We want to find the strain along [001] under uniaxial stress at which the uniaxial stress of MgO (rock salt) reaches 2.47 GPa, within 0.60 GPa. To answer this, we run calculations with LDA in GPAW. Our runs are limited to the settings -2, -1, +1 and +2 %.

The first run, at +2 %, gives 4.98 GPa. So far the result is too high. We know that more stretching needs more tensile stress. This points to -1 %, which yields -2.98 GPa.

We fit a straight line to the last two runs and find the target at roughly +1.1 %. Running at +1 %, the nearest available setting, gives 2.65 GPa. This lies within the tolerance of the target, so the search ends after three runs.